The question is which of 8 crystals of space group Cmmm has a density of 6.90 g/cm³, within 0.30 g/cm³. We calculate the density for one candidate at a time, with PBE in VASP. Before the search, the mean atomic mass of each candidate is available. The values are these:

| candidate | mean atomic mass (u) |
|---|---|
| CrWO4 | 49.97 |
| NbVO4 | 34.64 |
| TaIrO4 | 72.86 |
| Mn2Zn2N | 50.93 |
| TiRe | 117.04 |
| HfTa2NbC4 | 85.17 |
| Ba3ZrSn2O9 | 58.98 |
| NbAl8CuRh2 | 48.18 |

Among crystals of space group Cmmm, a higher mean atomic mass mostly goes with a higher density, as earlier results show. We use this to choose which candidate to calculate.

1. The first candidate is Mn2Zn2N. Its density comes out as 6.40 g/cm³.
2. The result is below the target. We therefore choose a candidate with a higher mean atomic mass, namely TaIrO4 (72.86 u), and obtain 10.44 g/cm³.
3. We are above the target and go to a lower mean atomic mass: the calculation for Ba3ZrSn2O9, with a mean atomic mass of 58.98 u, yields 6.59 g/cm³.

At this point the protocol stops. The rule we followed, together with the results collected so far, places the mean atomic mass of the wanted crystal between 58.98 u and 72.86 u. No candidate that remains untried has a mean atomic mass in that interval. The nearest value we obtained was 6.59 g/cm³, for Ba3ZrSn2O9.